Here we look for a strain along [010] under uniaxial stress that brings the volume per atom of Sr2CuO3 (Immm) to 14.657 Å³. The tolerance is 0.010 Å³. The runs use r2SCAN in VASP. Only a fixed set of settings can be run: -1.5, -0.75, 0, +0.75 and +1.5 %.

We start at +0.75 %. The result is 14.605 Å³. With the value too low, we look to what we know: stretching a crystal usually gives it more volume. This points to +1.5 %, which gives 14.658 Å³.

That falls within the tolerance. We are done after two runs. Between the runs, interpolation gives about +1.486 % for exactly 14.657 Å³.